### Tuning the density of LaTiAl4 (P6/mmm) by strain along [11-20] under uniaxial stress

Calculations with PBEsol in the unnamed code determine the strain along [11-20] under uniaxial stress at which the density of LaTiAl4 (P6/mmm) comes to 4.10 g/cm³, within 0.01 g/cm³. The available settings are limited to 0, +1.5, +3 and +4.5 %.

Starting at 0 % gives a value of 4.15 g/cm³. It is known that stretching a crystal usually lowers its density. The value so far being too high, +1.5 % was chosen next and gave 4.12 g/cm³. A linear estimate points to roughly +2.5 %, so the next run is at the nearest setting, +3 %. It gives 4.09 g/cm³. The target of 4.10 g/cm³ is met within the tolerance, and the search is complete.